# Screening of crystals that contain magnesium for a target value of maximum zone-centre phonon frequency without LO shift

The aim is to identify which of 12 crystals that contain magnesium has a maximum zone-centre phonon frequency without LO shift of 264.2 cm⁻¹, within 10.0 cm⁻¹. The maximum zone-centre phonon frequency without LO shift is calculated for one candidate at a time with PBE+D3(BJ) in Quantum ESPRESSO 7.5.

The candidates and their previously known mean atomic masses are as follows.

\begin{tabular}{lrr}
\hline
candidate & structure & mean atomic mass (u) \\
\hline
Mg2AsI & R3m & 62.61 \\
MgCdCl4 & P2/m & 46.42 \\
Mg2CdCl6 & C2/m & 41.52 \\
MgTe & wurtzite & 75.95 \\
MgIn2Se4 & spinel & 81.40 \\
MgF2 & CdI2 type & 20.77 \\
Mg2SbI & R3m & 74.32 \\
MgSnS2 & I4mm & 51.78 \\
Mg2IBr3 & P3m1 & 69.20 \\
MgO & wurtzite & 20.15 \\
Mg2BrCl3 & P3m1 & 39.14 \\
Li2MgO2 & P-3m1 & 14.04 \\
\hline
\end{tabular}

Earlier results for crystals that contain magnesium show that those with a higher mean atomic mass mostly have a lower maximum zone-centre phonon frequency without LO shift. This is used to guide the choice of candidates. MgO was calculated first and yielded 528.4 cm⁻¹. As the last result is too high, MgTe, with a higher mean atomic mass (75.95 u), was calculated next and gave 267.4 cm⁻¹. The target of 264.2 cm⁻¹ is thereby met within the tolerance, and this crystal is identified as the one sought.